**Search over biaxial strain in the (100) plane for a target strain normal to the plane in FeCoNiPd (Pmmm)**

The question was at which biaxial strain in the (100) plane the strain normal to the plane of FeCoNiPd (Pmmm) reaches -4.74 %, within 0.50 %. We answered it with CHGNet 0.3.0 calculations in the chgnet package. Runs were only possible at -3, -1.5, +1.5 and +3 %.

Starting at +1.5 %, we obtained -2.37 %.

Because a crystal that is stretched in a plane usually gets thinner across it and the last result was too high, the next setting followed directly: +3 %. Its run gave -4.71 %.

It lay within the tolerance, and the search stopped there.